### Screening crystals of space group Pm for a target minimum direct gap

Which of 14 crystals of space group Pm reaches a minimum direct gap of 1.205 eV, within 0.030 eV? We compute candidates one by one using HSE06 in VASP. We take structures that were relaxed beforehand with PBE+D3(BJ), not with the method of these calculations.

We already have the mean atomic mass of each candidate, listed here:

| candidate | mean atomic mass (u) |
|---|---|
| Sn4Se7S | 88.3 |
| Sn4SeS7 | 64.9 |
| Ga8Te2Se5S | 77.5 |
| Mo4Te3Se5 | 96.8 |
| MoTeSe | 100.8 |
| BiSbTe2Se | 133.0 |
| Sb8Te3Se9 | 103.4 |
| ZrSnSe2S2 | 72.0 |
| TaVSe5 | 89.5 |
| In8Te2Se5S | 100.0 |
| SiSnSe2S2 | 61.5 |
| Al8Te2Se5S | 56.1 |
| GaIn3Se4 | 91.3 |
| W3MoTe3Se5 | 118.8 |

Among crystals of space group Pm, a higher mean atomic mass mostly goes with a smaller minimum direct gap, according to earlier results. The search uses this to pick candidates. We start with In8Te2Se5S and get 0.988 eV. That is too low, so we move to a crystal with a lower mean atomic mass: Sn4Se7S, at 88.3 u. It gives 1.205 eV. This crystal fits 1.205 eV, so the search closes after two runs.